For MgF2 (rutile), I want the biaxial strain in the (001) plane that puts the strain normal to the plane at 0.6 %, within 0.1 %. The runs use PBE in VASP. The available settings are -1.6, -0.8, +0.8 and +1.6 %, and I have no runs between them.

Starting at -1.6 %, I get 1.0 %. The last result was too high. Since a crystal that is stretched in a plane usually gets thinner across it, the target lies toward +0.8 %, and that run gave -0.5 %. A straight line through the last two runs reaches the target at about -0.96 %. The nearest available setting is -0.8 %, which gives 0.5 %. This result is within the tolerance, which ends the search after three runs.

All runs mentioned so far are summarized below, in the order they were done.

\begin{tabular}{lr}
\hline
strain (\%) & normal strain (\%) \\
\hline
-1.6 & 1.0 \\
0.8 & -0.5 \\
-0.8 & 0.5 \\
\hline
\end{tabular}